# Selecting from crystals of space group C2/m by mean nearest-neighbour distance

The task is to find, among 12 crystals of space group C2/m, one whose mean nearest-neighbour distance is 2.9159 Å to within 0.0300 Å. Each candidate is calculated in turn with vdW-DF-cx in SIESTA. The table below lists the mean atomic mass of each candidate, which is already known.

| candidate | mean atomic mass (u) |
|---|---|
| InTe | 121.2 |
| NiCuO2 | 38.6 |
| MoP2 | 52.6 |
| MnCl2 | 41.9 |
| Al6CuRu2 | 47.5 |
| Pb2BiSbS6 | 93.8 |
| ZrHfSe4 | 97.6 |
| Ta2PdS6 | 73.4 |
| AlFeBi2O6 | 59.7 |
| TiO2 | 26.6 |
| SiGePb2 | 128.8 |
| Ge2OF2 | 39.9 |

The search is guided by a trend seen in earlier results for crystals of space group C2/m, where a higher mean atomic mass mostly goes with a larger mean nearest-neighbour distance. We begin with MoP2, which gives 2.3971 Å. That is too low, so we turn to a crystal with a higher mean atomic mass: Pb2BiSbS6, with 93.8 u. It gives 2.6607 Å. Too low. We therefore choose InTe, with a higher mean atomic mass of 121.2 u, and obtain 2.9009 Å. This crystal meets the target of 2.9159 Å within the tolerance, so it is the one we were looking for. The search took three runs.